At what shear strain between [001] and [010] does HfO2 (P2_1/c) reach an effective electron mass of 1.54 mₑ, to within 0.01 mₑ? I run PBE calculations in VASP to answer that. The available runs cover 0, +1.8, +3.6 and +5.4 %, with nothing in between.

At +1.8 %, the first run comes out at 1.45 mₑ. That falls short of the target, but one run alone does not show which way to go. At 0 % I get 1.44 mₑ. That step takes me further from the target. I go the other way to +3.6 % and get 1.47 mₑ. The value moves toward the target without reaching it, so I go on to +5.4 % and get 1.54 mₑ. That result is close enough to 1.54 mₑ, and the search ends after four runs.